We want to know the pressure at which GaIn3Cu4O8 (P2/m) has a lattice parameter b of 3.1601 Å, to within 0.0060 Å. The runs below were done with PBEsol in VASP. Calculations are available only at the following settings: 0, 3, 6 and 12 GPa.

The first run, at 0 GPa, gives 3.2222 Å. At this point the result is too high. It is known that pressure usually shortens the lattice parameters. The search therefore continues with 6 GPa, and the value becomes 3.1583 Å. Since this is within the tolerance, the search is complete.